**Locating a desired change in volume per atom among point defects in crystals that contain sulfur**

To find a crystal among 9 point defects in crystals that contain sulfur with a change in volume per atom of -0.46 % to within 0.10 %, sequential PBE+D3(BJ) calculations were carried out in VASP.

Prior calculations supplied the distance to the site's neighbours for the candidates, which is tabulated as follows.

```
candidate	crystal structure	defect	mean distance to neighbours (Å)
Sn4SeS7	Cm	Te-doped, cell of 24 atoms	2.864
WMoTeS3	P3m1	Br-doped, cell of 24 atoms	2.652
ZrW3S8	P-6m2	Cl-doped, cell of 36 atoms	2.520
Sn3Se4S2	Cm	I-doped, cell of 27 atoms	3.057
W2Se3S	P3m1	16.7% Br	2.707
HfS3	P2_1/m	Sc-doped, +1.5% biaxial strain in the (001) plane, cell of 32 atoms	2.653
Mo2Se3S	P3m1	P-doped, cell of 36 atoms	2.415
Ga4Se3S	P3m1	Sb-doped, cell of 32 atoms	2.612
W2SnS6	P3m1	Se-doped, cell of 36 atoms	2.562
```

Earlier results for point defects in crystals that contain sulfur showed that those with a larger distance to the site's neighbours mostly had a larger change in volume per atom. This trend guided the choice of candidates.

The search started with Cl-doped ZrW3S8 and obtained -0.17 %.

This result was too high, so a crystal with a smaller distance to the site's neighbours was taken next: P-doped Mo2Se3S, with 2.415 Å, gave -0.52 %.

This value fell within the tolerance, so the crystal was accepted and the search was concluded.